**Finding the pressure at which La2SnS2N2 (P-6m2) reaches a target lattice parameter c**

Finding the pressure at which the lattice parameter c of La2SnS2N2 (P-6m2) is 12.0525 Å, within 0.0060 Å, took several PBE calculations in Quantum ESPRESSO, which I describe below. I should add that I can only run the calculations at 0, 1, 2 and 3 GPa and at nothing in between.

The first run, at 0 GPa, gave 12.1339 Å. Since the value was too high and pressure usually shortens the lattice parameters, the sensible next step was 2 GPa. It gave 12.0511 Å. Since this lies within the tolerance, the search was complete after two runs.